Selecting among films with (11-20) faces by surface energy

The aim is to find which of 9 films with (11-20) faces has a surface energy of 1.344 J/m², to within 0.070 J/m². The surface energy is calculated with PET-OMAD-S in UPET, one candidate at a time. The table below gives the mean nearest-neighbour distance of each candidate, taken from earlier calculations.

```
candidate        crystal structure    film  mean nearest-neighbour distance (Å)
TiSiC2(11-20)               P6_3mc   4.8 Å                                1.869
Si3C(11-20)                    R3m  10.0 Å                                1.999
Mg2BrCl3(11-20)              P-6m2  10.8 Å                                2.427
AlGa2P3(11-20)                P3m1   7.8 Å                                2.330
LiTaO3(11-20)                  R3c  10.3 Å                                1.895
GaInAsP(11-20)                 R3m   8.3 Å                                2.429
CdPbSeS(11-20)                 R3m   8.1 Å                                2.599
AlBAsN(11-20)                  R3m   4.9 Å                                1.710
HfNbCN(11-20)                  R3m   6.3 Å                                2.102
```

Earlier results for films with (11-20) faces show that those with a larger mean nearest-neighbour distance mostly have a lower surface energy. This trend, which holds for films with (11-20) faces, guides the choice of candidates. The first candidate is CdPbSeS(11-20), with a surface energy of 0.360 J/m². Since the result falls short of the target, Mg2BrCl3(11-20) is chosen next for its smaller mean nearest-neighbour distance of 2.427 Å. Its value is 0.070 J/m². This goes against the rule of thumb: Mg2BrCl3(11-20) lies further from the target, showing that mean nearest-neighbour distance is not the whole story. The search goes on. Since the result falls short of the target, Si3C(11-20) is chosen next for its smaller mean nearest-neighbour distance of 1.999 Å. Its value is 0.917 J/m². A linear estimate from the last two results places the target at a mean nearest-neighbour distance of about 1.783 Å. The nearest remaining candidate is AlBAsN(11-20), at 1.710 Å, which yields 1.282 J/m². This is the crystal sought, as its value is close enough to 1.344 J/m².